Calculations with LDA in SIESTA are used to identify which of 13 crystals that contain copper reaches a volume per atom of 14.8 Å³, within 0.5 Å³, by taking the candidates one at a time.

The following table gives the known mean atomic mass of each candidate.

<table>
<tr><th>candidate</th><th>structure</th><th>mean atomic mass (u)</th></tr>
<tr><td>Ga2CuAgO4</td><td>P-6m2</td><td>47</td></tr>
<tr><td>Al2Cu</td><td>Cmcm</td><td>39</td></tr>
<tr><td>LiCu2Ge</td><td>Heusler</td><td>52</td></tr>
<tr><td>KCuAs</td><td>P6_3/mmc</td><td>59</td></tr>
<tr><td>InCu2Pd2SnBi2</td><td>P3m1</td><td>124</td></tr>
<tr><td>Li2CuSn</td><td>F-43m</td><td>49</td></tr>
<tr><td>Al5Ni4Cu</td><td>P-6m2</td><td>43</td></tr>
<tr><td>Cu4I3Cl</td><td>P-43m</td><td>84</td></tr>
<tr><td>LiZr4CuSb6</td><td>I-42m</td><td>97</td></tr>
<tr><td>Al2CuAgTe4</td><td>Ama2</td><td>92</td></tr>
<tr><td>InCuSnO4</td><td>Imma</td><td>52</td></tr>
<tr><td>SrCu2Ge2</td><td>I4/mmm</td><td>72</td></tr>
<tr><td>Al2CuAg</td><td>P2/m</td><td>56</td></tr>
</table>

Since earlier results for crystals that contain copper show that a higher mean atomic mass mostly goes with a larger volume per atom, the mean atomic mass of each candidate serves as a guide in choosing which one to try.

For the first candidate, Cu4I3Cl, the volume per atom is found to be 24.1 Å³.

That result is too high, so a crystal with a lower mean atomic mass comes next: Al5Ni4Cu, whose mean atomic mass is 43 u. It gives 12.0 Å³.

Since the value lies below the target, we turn to a crystal with a higher mean atomic mass, namely Al2CuAg with 56 u, and obtain 14.4 Å³.

This is within the tolerance around the target of 14.8 Å³, so the crystal sought has been found.